Calculations with PBE in VASP were used to find the biaxial strain in the (0001) plane at which TaB2 (P6/mmm) has a Fermi velocity of 8.707 ×10⁵ m/s, within 0.009 ×10⁵ m/s. No runs can be made at settings other than -0.75, 0, +0.75 and +1.5 %.

A first run was made at 0 % and gave 8.604 ×10⁵ m/s. Too low a value was obtained, and one run does not show which way to go. A second run at −0.75 % gave 8.708 ×10⁵ m/s.

The tolerance is met by this value, so the search was concluded. From interpolation between the runs, about −0.743 % would be needed for exactly 8.707 ×10⁵ m/s.